Tuning the mean nearest-neighbour distance of Zr2Hf2Se5S3 (P3m1) by biaxial strain in the (0001) plane

This brief looks for the biaxial strain in the (0001) plane at which Zr2Hf2Se5S3 (P3m1) has a mean nearest-neighbour distance of 2.6246 Å, to within 0.0010 Å. The calculations use MACE-MPA-0+D3(BJ) and are run with MACE. For reference, the available settings are 0, +1, +2 and +3 %, and no others.

The first run, at 0 %, gives 2.6103 Å. So far the result is too low, and stretching a crystal usually moves its atoms apart. The search therefore continues with +1 %, and the value becomes 2.6177 Å. From the last two runs, a linear estimate gives roughly +1.9 %. The next run is at +2 %, the nearest available setting, with a result of 2.6253 Å. With this, the target of 2.6246 Å is reached within the tolerance, and no further runs are needed.